Task: among 11 crystals that contain ruthenium, find one with a density of states near the Fermi level of 0.965 states/eV per atom ± 0.030 states/eV per atom. Each candidate is calculated separately with r2SCAN in VASP. Geometries come from an earlier relaxation with PBEsol. Already available for every candidate is its mean atomic mass:

```json
[
  {"candidate": "Al2NiRu (Cmmm)", "mean atomic mass (u)": 53.43},
  {"candidate": "Mn3In2Ru3C2 (P-4m2)", "mean atomic mass (u)": 72.17},
  {"candidate": "RhRu (R-3m)", "mean atomic mass (u)": 101.99},
  {"candidate": "RuPbS4 (Cmmm)", "mean atomic mass (u)": 72.75},
  {"candidate": "PtRu2 (C2/m)", "mean atomic mass (u)": 132.41},
  {"candidate": "SrRu2PbO6 (I-42m)", "mean atomic mass (u)": 59.30},
  {"candidate": "Pd3RuSi3Ge (R3)", "mean atomic mass (u)": 72.15},
  {"candidate": "Co4Ni2Ru (Cm)", "mean atomic mass (u)": 64.88},
  {"candidate": "CsGaRu2O6 (P4/mmm)", "mean atomic mass (u)": 50.08},
  {"candidate": "IrRu (P4/mmm)", "mean atomic mass (u)": 146.64},
  {"candidate": "Ti4Co4NiRu (P4/mmm)", "mean atomic mass (u)": 58.70}
]
```

The mean atomic mass serves as a guide here, since earlier results for crystals that contain ruthenium show that a higher mean atomic mass mostly comes with a higher density of states near the Fermi level.

Ti4Co4NiRu comes first and gives 0.884 states/eV per atom. The value falls short of the target, so the next candidate has a higher mean atomic mass. Co4Ni2Ru, at 64.88 u, gives 0.962 states/eV per atom. It meets the target 0.965 states/eV per atom, and the search ends with this crystal.